**Selection from crystals that contain chromium by volume per atom**

The aim is to find, among 9 crystals that contain chromium, one with a volume per atom of 13.8 Å³, within 0.2 Å³. Candidates are calculated one by one with LDA in the unnamed plane-wave code. The table below lists the mean atomic mass already known for each candidate.

```
candidate   structure  mean atomic mass (u)
Cr2Pd5Pt       I4/mmm                 103.9
Cr2SeO          P-4m2                  49.7
CrPt3      Cu3Au type                 159.3
Cr2Pd3Pt3        Fmmm                 126.1
Ti4VCrC4         C2/m                  34.2
CrWSi2Ge2        Amm2                  72.9
Mn2CrGaN         Pmm2                  49.1
CrAlWN3           R32                  50.8
Mn2CrGaN     P4_2/mmc                  49.1
```

The choice follows a trend seen in earlier results for crystals that contain chromium: where the mean atomic mass is higher, the volume per atom is mostly larger. First calculated: CrPt3, at 14.1 Å³. Too high. The next choice is Cr2Pd3Pt3, whose mean atomic mass is lower at 126.1 u. It yields 13.8 Å³. This meets the target: Cr2Pd3Pt3, with 13.8 Å³.